GaInSe2 (single layer): band gap against strain along a shortest lattice vector under uniaxial stress

At what strain along a shortest lattice vector under uniaxial stress does the band gap of GaInSe2 (single layer) reach 1.388 eV, within 0.010 eV? To be settled by PBEsol calculations in SIESTA. Calculations are limited to the settings 0, +0.8, +1.6 and +3.2 %.

Began at 0 % and got 1.632 eV.

An end setting was used first and its value is too high. Only one side is left to search, and +0.8 % comes next, with 1.571 eV.

Drawing a straight line through the last two points puts the target near +3.20 %. The closest setting on offer is +3.2 %. Result: 1.385 eV.

Inside the tolerance, so search finished. Total: three runs.